Target minimum direct gap: a search over crystals of space group Imm2

Among 12 crystals of space group Imm2, which reaches a minimum direct gap of 1.16 eV to within 0.06 eV? Calculations with Quantum ESPRESSO 7.5 at the PBE level, one crystal at a time, decide it. These calculations use structures relaxed with PBEsol. Each candidate with its known mean atomic mass:

```
candidate	mean atomic mass (u)
In2Se3	93.3
CsInP2S6	50.2
BaSrPb2O6	73.5
ZnCd4Te3Se2	105.6
In2Te3	122.5
Si4GeSn	50.6
ZnSiO3	28.3
YScInN3	48.5
CrW2MoO12	44.2
Sc2Al2GaP5	36.8
Cd2HgSeS2	94.8
In2S3	65.2
```

Earlier results show that, for crystals of space group Imm2, the minimum direct gap is mostly smaller when the mean atomic mass is higher. This guides which candidate comes next. For In2Se3, the first candidate, the result is 0.27 eV. Below the target, hence Si4GeSn next, whose mean atomic mass of 50.6 u is lower. Result: 0.30 eV. Too low. Next is ZnSiO3, with the lower mean atomic mass of 28.3 u, giving 2.62 eV. A straight line through the last two results puts the target at a mean atomic mass of about 42.3 u. Closest among those left is CrW2MoO12 (44.2 u), which gives 0.43 eV. The last two results, joined by a straight line, suggest a mean atomic mass of roughly 38.9 u. The remaining candidate nearest to it, Sc2Al2GaP5 at 36.8 u, yields 1.16 eV. This lies close enough to the target of 1.16 eV, which makes this crystal the answer.